**Finding the thickness of a film with (001) faces that gives TaSi2 (I4/mmm) the desired density of states near the Fermi level**

The search described below seeks the thickness of a film with (001) faces at which TaSi2 (I4/mmm) has a density of states near the Fermi level of 0.29 states/eV per atom, within 0.01 states/eV per atom, with every run done with revPBE in PySCF. The geometries were taken from an earlier relaxation with PBEsol. Runs are available at 4.1, 8.2, 12.2 and 16.3 Å and at no other settings, which means the setting in question can only be one of these.

At 4.1 Å, the first value obtained is 0.74 states/eV per atom.

With the first run placed at an extreme setting and its result too high, the remaining choices all lay on one side of it. The search therefore continued with 8.2 Å, and the result there was 0.38 states/eV per atom.

The last step went in the right direction but not far enough, so the next run goes further, to 16.3 Å, and gives 0.29 states/eV per atom.

This satisfies the tolerance, and the search is complete.